For TaWMo2Si8 (Pmmm), which biaxial strain in the (100) plane brings the mean nearest-neighbour distance to 2.6250 Å, give or take 0.0010 Å? We find out by running PBEsol in VASP 6.6.1. Calculations can be done at -0.75, 0, +0.75 and +1.5 % and at no other settings.

We start at 0 % and get 2.6072 Å. We are too low at the moment. Recall that stretching a crystal usually moves its atoms apart. Following that, we try +0.75 % next, which gives 2.6167 Å. The last two runs, joined by a straight line, point to roughly +1.41 %. We take +1.5 %, the nearest option, which gives 2.6243 Å. That meets the target, so we stop after three runs.